**Search for a given maximum zone-centre phonon frequency without LO shift in crystals of space group Pmn2_1**

Aim: among 13 crystals of space group Pmn2_1, find one with a maximum zone-centre phonon frequency without LO shift of 202 cm⁻¹, within 20 cm⁻¹. Candidates are calculated one by one with PBEsol in VASP. Each candidate's volume per atom, taken from earlier calculations:

```
candidate  volume per atom (Å³)
FeAsCl                   15.694
In2SeS                   24.353
InAlSb2                  31.783
TiWN                     11.844
FeSbI                    21.169
TaSbO4                   13.683
AgBiF4                   14.166
GaHO2                     7.834
In2SbAs                  31.340
ScVAlAs                  16.268
AlGaS3                   22.273
CdSeO4                   13.609
ZrTiSi2                  15.924
```

Earlier results for crystals of space group Pmn2_1 show that a larger volume per atom mostly goes with a lower maximum zone-centre phonon frequency without LO shift, which guides the choice. The first candidate, FeAsCl, gives 377 cm⁻¹. This is too high. The next candidate should have a larger volume per atom. ScVAlAs, at 16.268 Å³, gives 385 cm⁻¹. ScVAlAs breaks the rule of thumb and moves away from the target. Since volume per atom is not all that counts, the search goes on. To come down, the next choice is FeSbI, whose volume per atom of 21.169 Å³ is larger. It gives 263 cm⁻¹. A straight line through the two latest results reaches the target at a volume per atom of about 23.620 Å³. Next is In2SeS, the closest left at 24.353 Å³, giving 291 cm⁻¹. The result for In2SeS moved away from the target, against the rule of thumb, so volume per atom is not all that counts. The search goes on. To come down, the next choice is In2SbAs, whose volume per atom of 31.340 Å³ is larger. It gives 210 cm⁻¹. This crystal is the one the search was looking for.